Task: find the thickness of a film with (100) faces that gave Li3PSe2S2 (P-42_1m) a band gap of 1.970 eV, to within 0.030 eV. The calculations were done with LDA in SIESTA. The calculations started from structures that had been relaxed with PBE. Runs could be carried out only at 6.2, 9.2, 12.3 and 15.4 Å, so the search was restricted to these settings.

Starting at 6.2 Å, we found 2.475 eV.

With the first run at the end of the available range and its result too high, every remaining candidate lay on one side. We took 9.2 Å next and obtained 2.051 eV.

The direction was right, though the step was too small. A run at 15.4 Å, further along, gave 1.876 eV.

Since the results at 9.2 Å and 15.4 Å bracketed the target, we tried 12.3 Å, which lies between them, and obtained 1.966 eV.

With the result inside the tolerance around the target of 1.970 eV, the search finished after four runs.